The target is a lattice parameter c of 3.05 Å for Si3N4 (P6_3/m), within 0.01 Å. The setting to vary is the share of Si replaced by Ge. Each run uses PBEsol in the unnamed plane-wave code. Runs are possible only at 0, 16.7, 50, 83.3 and 100 %.

The first run is at 0 %. It gives 2.91 Å. The first value was too low, and it came from an end setting. Only one direction is open. The next run uses 16.7 % and gives 2.94 Å. A straight line through the last two runs reaches the target at about 78 %. The nearest available setting is 83.3 %. It gives 3.05 Å. This meets the target 3.05 Å. No further runs are needed.